The task is to find the pressure at which NiPt (P4/mmm) has a mean nearest-neighbour distance of 2.547 Å. A deviation of 0.002 Å is allowed. Each run uses PBEsol in VASP. The runs are limited to 0, 4, 8 and 16 GPa.

We begin with 8 GPa. This gives 2.569 Å. The last result was too high. The next step follows from the fact that pressure usually brings the atoms closer together. We therefore try 16 GPa. The run gives 2.547 Å. The value lies within the tolerance. We stop after two runs.